This search covers 12 crystals that contain tin. The target is a bulk modulus of 238.72 GPa, within 6.00 GPa. LDA calculations in GPAW are run for one candidate at a time.

The mean nearest-neighbour distance of each candidate is known from earlier calculations. The values are listed below.

| candidate | mean nearest-neighbour distance (Å) |
|---|---|
| LuZnSn (half-Heusler) | 2.74 |
| Ni3Sn (Cu3Au type) | 2.57 |
| SiGeSn2 (Pmm2) | 2.53 |
| ScNi2Sn (Heusler) | 2.64 |
| GeSnO4 (Cmmm) | 1.91 |
| SnTe (rock salt) | 3.11 |
| LiZnPtSn (F-43m) | 2.70 |
| Si2GeSnC2 (P3m1) | 1.98 |
| LiMgAgSn (F-43m) | 2.84 |
| Si2Ge3Sn (I-4m2) | 2.44 |
| SnPb (P4/mmm) | 3.38 |
| Sn3PbTe2Se2 (I4/mmm) | 3.04 |

For crystals that contain tin, earlier results link the mean nearest-neighbour distance and the bulk modulus. Where the mean nearest-neighbour distance is larger, the bulk modulus is mostly lower. This guides the selection. Candidate one is Si2GeSnC2. Its calculated bulk modulus is 125.25 GPa. The target is higher than this result. A candidate with a smaller mean nearest-neighbour distance is therefore chosen. GeSnO4, at 1.91 Å, gives 235.25 GPa. This crystal fulfils the target of 238.72 GPa. The search is complete.